Search over the biaxial strain in the (111) plane for a desired density of Al3GaP4 (P-43m)

The target is a density of 2.567 g/cm³ for Al3GaP4 (P-43m), to within 0.006 g/cm³. Runs with GFN1-xTB in tblite at different values of the biaxial strain in the (111) plane are used to locate it. We were able to run the calculations at -1.6, -0.8, 0, +0.8 and +1.6 %, and at no other settings.

A first calculation at +0.8 % gives a value of 2.600 g/cm³.

Because stretching a crystal usually lowers its density, a result that is too high tells us which side of the range to try next. We therefore choose +1.6 % and obtain 2.570 g/cm³. The result is close enough to the target of 2.567 g/cm³, and the search stops after two runs.